## Screening of crystals that contain hafnium by volume per atom

Which of 11 crystals that contain hafnium has a volume per atom of 14.14 Å³, within 0.30 Å³? The volume per atom is calculated for one candidate at a time, with PBEsol in VASP. Below, the mean atomic mass, already known for every candidate, is listed.

| candidate | structure | mean atomic mass (u) |
|---|---|---|
| HfCoPt2Si4 | Pm | 92.5 |
| Hf3N2O3 | Cmcm | 76.4 |
| ZrHfSe4 | Pmmn | 97.6 |
| HfSn3O8 | P-4m2 | 55.2 |
| HfTiO4 | Cmmm | 48.4 |
| ZrHf3O8 | C2/c | 62.9 |
| HfMoN2O2 | C2/m | 55.7 |
| Sr2ZrHfO6 | P4mm | 54.1 |
| ZrHfPdPtSi2 | Pmc2_1 | 104.6 |
| HfTa3 | Cmmm | 180.3 |
| ZrHf2CN2 | P-3m1 | 81.4 |

Earlier results for crystals that contain hafnium show that those with a higher mean atomic mass mostly have a larger volume per atom. This was used to guide the choice of candidates. The first candidate is ZrHfPdPtSi2, and its volume per atom comes out as 15.90 Å³. The last value lies above the target. Moving to a lower mean atomic mass, ZrHf2CN2 (81.4 u) is calculated, and 11.80 Å³ is obtained. The straight line through the two latest results indicates a mean atomic mass of about 94.6 u. Among those left, HfCoPt2Si4, at 92.5 u, is nearest. It yields 14.41 Å³. The target 14.14 Å³ is thereby met, so this crystal was taken as the one looked for.